Which of 12 films that contain tungsten has a surface energy of 1.842 J/m², give or take 0.090 J/m²? To answer this, we calculate the surface energy of one candidate after another, using LDA in the unnamed code.

For every candidate the mean nearest-neighbour distance is known from earlier calculations, and the table below summarises these values.

| candidate | crystal structure | film | mean nearest-neighbour distance (Å) |
|---|---|---|---|
| Ti5WC6(100) | C2/m | 19.2 Å | 2.100 |
| WMo2(10-10) | CdI2 type | 15.3 Å | 2.610 |
| TiW(100) | Cmmm | 7.8 Å | 2.595 |
| TaW(100) | Cmmm | 11.1 Å | 2.674 |
| WN(10-10) | wurtzite | 7.5 Å | 1.955 |
| WMoN2(11-20) | P3m1 | 4.3 Å | 1.937 |
| NbWCN(010) | Cm | 5.8 Å | 2.067 |
| WB(110) | I4_1/amd | 4.4 Å | 2.022 |
| WMo2C3(11-20) | P-6m2 | 5.8 Å | 2.070 |
| TiWC2(11-20) | R-3m | 4.5 Å | 2.068 |
| HfWN2(11-20) | P-6m2 | 5.8 Å | 2.066 |
| WMoSi4(100) | Cmmm | 9.0 Å | 2.511 |

The choice of candidates is guided by earlier results for films that contain tungsten, in which a larger mean nearest-neighbour distance mostly comes with a higher surface energy. As a first candidate we take TiWC2(11-20), which gives 3.707 J/m². Too high. A crystal with a smaller mean nearest-neighbour distance should bring us closer, so we try WMoN2(11-20) with 1.937 Å, which gives 1.801 J/m². With this result the search is over, because this crystal is the one being sought.